# Searching crystals that contain magnesium for a target mean nearest-neighbour distance

Among 12 crystals that contain magnesium, one with a mean nearest-neighbour distance of 2.43 Å (tolerance 0.03 Å) is sought. Each candidate is calculated in turn with PBE in the unnamed code.

Candidates with their known mean atomic mass:

```
candidate   structure  mean atomic mass (u)
SrMgF4         Cmc2_1                 31.32
Mg6Zn2GaN      P4/mmm                 36.03
MgZn2Se3         Pmm2                 65.33
MgGeN2           P3m1                 31.24
Mg3P2           Pn-3m                 26.97
Mg2ZnSe2S       I-4m2                 50.67
MgRuSn4        I4/mcm                100.04
MgZn3O4         Pm-3m                 35.56
MgAlAu2      P6_3/mmc                111.31
Mg3CdO4          P2/m                 31.17
Mg2CdHgSe4       Pmm2                 84.69
Ca2Mg4As3N         Cm                 41.61
```

The choice is guided by earlier results for crystals that contain magnesium: a higher mean atomic mass mostly means a larger mean nearest-neighbour distance.

The first run, for Mg2CdHgSe4, gives 2.62 Å. The result is too high. MgZn2Se3, with the lower mean atomic mass of 65.33 u, follows and gives 2.50 Å. The last two results, joined by a straight line, point to a mean atomic mass near 54.04 u. Mg2ZnSe2S, at 50.67 u, comes nearest and gives 2.49 Å. Above the target, so a lower mean atomic mass is needed: Ca2Mg4As3N, at 41.61 u, gives 2.48 Å. Too high. Next is Mg6Zn2GaN, whose mean atomic mass is lower (36.03 u). Result: 2.43 Å. This matches 2.43 Å within the tolerance, so this crystal is the one looked for.